Among 10 crystals of space group P3m1 that contain nitrogen, one with a minimum direct gap of 1.5 eV, within 0.1 eV, is sought. The minimum direct gap is calculated for one candidate at a time at the PBEsol level with SIESTA 5.4.2. All calculations were carried out on structures previously relaxed with r2SCAN. The candidates are listed below together with their known mean atomic masses.

| candidate | mean atomic mass (u) |
|---|---|
| Al3InN4 | 31.5 |
| YScIn2N4 | 52.4 |
| Sc2AlGaN4 | 30.3 |
| ScAl3N4 | 22.7 |
| ScInN2 | 46.9 |
| Al5GaN6 | 24.1 |
| Al3In5N8 | 47.9 |
| GaAl3N4 | 25.8 |
| ScGaN2 | 35.7 |
| Ga3AlN4 | 36.5 |

For crystals of space group P3m1 that contain nitrogen, it is known from earlier results that the minimum direct gap is mostly smaller where the mean atomic mass is higher. This relation is applied when candidates are chosen.

The first candidate, Al5GaN6, yields a minimum direct gap of 3.4 eV.

The result lies above the target, and the next candidate is therefore ScInN2, whose mean atomic mass is higher at 46.9 u. A value of 1.5 eV is obtained.

This crystal is therefore the one sought, and the search was ended after two runs.